Using PET-MAD-S 1.6 in UPET, we calculated the transverse speed of sound for one candidate at a time in order to find which of 10 crystals that contain germanium reaches 1.88 km/s within 0.08 km/s. Prior calculations have established the volume per atom of all the candidates, and we summarise them as follows.

```
candidate	structure	volume per atom (Å³)
CaMoGeO6	P312	12.3
Si4GeC5	I-4	10.7
TaNb2Ge6	C222	16.1
Ge3SnSe4	C2/m	23.8
Si2Ge3SnN8	Pm	12.3
W2Mo2Si5Ge3	Pm	13.9
ZnCu2GeSe4	Ama2	21.8
CuAgHgGeS4	I-4	21.5
ZrPd3Si3Ge	Pm	15.8
GePb5C4	Imm2	21.1
```

Among crystals that contain germanium, earlier results show that a larger volume per atom generally goes with a lower transverse speed of sound. This trend guided the choice of candidates. TaNb2Ge6 was calculated first, with a transverse speed of sound of 3.55 km/s. The result lies above the target. The next candidate, CuAgHgGeS4, has a larger volume per atom (21.5 Å³) and gave 1.90 km/s. As the value lies within the tolerance, this is the crystal sought, found after two runs.